# Sheets that contain sulfur screened by interlayer binding energy

Calculations with MACE-MPA-0+D3(BJ) in MACE were made for one candidate after another, to find among 13 sheets that contain sulfur one with an interlayer binding energy of 0.29 J/m² within 0.01 J/m². The following table gives the layer spacing of the candidates, as found in earlier calculations.

```
candidate                          form  layer spacing (Å)
WTeS       turned 180°, S over a hollow              6.429
GaInS2           turned 180°, S over In              8.052
SnS2                parallel, S over Sn              5.707
MoTeS            turned 180°, S over Mo              6.612
Ga2SeS           turned 180°, S over Ga              8.079
ZrS2                 parallel, S over S              6.087
SiSnCS              parallel, Sn over S              8.363
InS              turned 180°, S over In              8.300
BiSbTe2S        turned 180°, Te over Te             10.760
WSeS                parallel, S over Se              6.784
WS2               turned 180°, S over S              6.643
GaInSeS             parallel, Se over S              8.625
MoS2          parallel, S over a hollow              6.133
```

Since earlier results for sheets that contain sulfur had mostly paired a larger layer spacing with a lower interlayer binding energy, this relation was used to pick the next candidate.

The first candidate, WSeS, gave an interlayer binding energy of 0.35 J/m².

This was too high, so a crystal with a larger layer spacing came next: GaInS2, with 8.052 Å. It gave 0.34 J/m².

Since the value was above the target, the search moved to a larger layer spacing with SiSnCS, at 8.363 Å, which gave 0.20 J/m².

From the last two results, a straight line gave a layer spacing of roughly 8.163 Å for the target. Ga2SeS, with 8.079 Å, was nearest among those left and gave 0.30 J/m².

This was the crystal that had been looked for, and the search ended.